This section describes a search: at which biaxial strain in the (11-20) plane does the band gap of MoSe2 (P6_3/mmc) come to 1.466 eV, within 0.020 eV? The calculations were done with DD-RSH-CAM, using the unnamed code. The crystal structures had been relaxed with HSE06+D3 before these calculations. Keep in mind that calculations can be run only at -3, -1.5, 0, +1.5 and +3 %, so the answer has to be one of these settings.

Our starting point is 0 %, which gives 1.391 eV. The value is below the target. With only one point we cannot tell the direction, so we try +3 % next and get 1.542 eV.

A straight line through the last two runs reaches the target at about +1.5 %. The nearest available setting is +1.5 %, which gives 1.472 eV. This is within the tolerance, so the search ends here.